# Adjusting the strain along [0001] under uniaxial stress to reach a set minimum direct gap in SiPbS3 (R3c)

To establish the strain along [0001] under uniaxial stress that gives SiPbS3 (R3c) a minimum direct gap of 1.30 eV (tolerance 0.01 eV), a series of PBEsol calculations was performed with GPAW. Runs are available at -2, -1, 0, +1 and +2 % and at no other settings.

We began at 0 %, which yielded 1.33 eV. The value is too high, and one point alone does not indicate the direction of the trend. A second run at +2 % gave 1.40 eV.

The last two results, joined by a straight line, point to about −0.9 %. A calculation at the nearest available setting, −1 %, gave 1.29 eV. With this value inside the tolerance, the search was concluded.

For reference, the runs described above are summarised below in chronological order.

```
strain (%)  minimum direct gap (eV)
0                              1.33
2                              1.40
−1                             1.29
```